## Picking out a crystal of wanted maximum zone-centre phonon frequency without LO shift from crystals of space group Pm that contain arsenic

Among 10 crystals of space group Pm that contain arsenic, we look for a maximum zone-centre phonon frequency without LO shift of 361.04 cm⁻¹ within 5.00 cm⁻¹. Candidates are run one after another with PBEsol in the unnamed code. The table below lists the mean atomic mass of each candidate, which is already known.

```
candidate    mean atomic mass (u)
Al2AsP                         40
Al6Sb3As2P                     59
Al2In2SbAs3                    79
Al3Ga2InAs6                    65
Ga6Sb3As2P                     80
In6Sb3As2P                    103
Al2Ga4As3P3                    54
Ga2In2As3P                     78
Ga7BAs8                        69
Ga2In2SbAs3                    89
```

The choice is guided by earlier results for crystals of space group Pm that contain arsenic: where the mean atomic mass is higher, the maximum zone-centre phonon frequency without LO shift is mostly lower. For Al2In2SbAs3, the first candidate, the result is 349.24 cm⁻¹. With the result too low, we turn to Ga2In2As3P, which has a lower mean atomic mass (78 u). Result: 316.51 cm⁻¹. The rule of thumb fails for Ga2In2As3P, whose result moved away from the target. Mean atomic mass is not everything, so we keep going. Since the result falls short, the next pick has a lower mean atomic mass: Al3Ga2InAs6 at 65 u, yielding 362.75 cm⁻¹. With this result, the crystal that was looked for is found after three runs.